**The substitution energy of gallium-doped crystals: locating a match**

The task: find, among 11 gallium-doped crystals, a crystal whose substitution energy equals 4.9 eV to within 0.2 eV. SevenNet-l3i5 calculations in SevenNet handle one candidate at a time. The table below lists the change in volume per atom for each candidate, taken from earlier calculations.

\begin{tabular}{lrrr}
\hline
candidate & crystal structure & defect & change in volume (\%) \\
\hline
Mg2GeSnO6 & R3 & Ga-doped, cell of 40 atoms & 0.8 \\
Si3Sn & P3m1 & Ga-doped, cell of 36 atoms & -1.2 \\
TiCoSi & P-62m & Ga-doped, cell of 27 atoms & 0.6 \\
LiH & rock salt & Ga-doped, cell of 54 atoms & -1.0 \\
Nb3Al5 & Pmmm & Ga-doped, cell of 32 atoms & -0.1 \\
V3Al3N8 & R3 & Ga-doped, cell of 28 atoms & 0.8 \\
GeSn & P3m1 & Ga-doped, cell of 32 atoms & -1.4 \\
Al2Pt & antifluorite & Ga-doped, cell of 24 atoms & 0.1 \\
LiPd7 & Fm-3m & Ga-doped, cell of 32 atoms & 0.1 \\
ScInSi2O7 & C2 & Ga-doped, cell of 33 atoms & 2.2 \\
SiO2 & C2/c & Ga-doped, cell of 24 atoms & 5.0 \\
\hline
\end{tabular}

Earlier results on gallium-doped crystals guide the search. In that group, crystals whose change in volume per atom is larger mostly have a higher substitution energy. We start with Ga-doped SiO2, which gives 5.3 eV. We need a smaller change in volume per atom and take Ga-doped ScInSi2O7, with 2.2 %. It returns 4.8 eV. The result satisfies the target 4.9 eV, so the search ends here. It takes two runs.